Finding the biaxial strain in the (001) plane that gives B2AsN (P-4m2) a target volume per atom

For B2AsN (P-4m2), the biaxial strain in the (001) plane is varied until the volume per atom reaches 9.613 Å³ within 0.030 Å³. All runs use PBEsol in Quantum ESPRESSO. Only the settings -2, -1, 0, +1 and +2 % are supported for runs.

At 0 %, the first run yields 9.471 Å³. The result is too low, and because stretching a crystal usually gives it more volume, the search moves to +1 %. This run gives 9.615 Å³. That lies within the tolerance, which ends the search.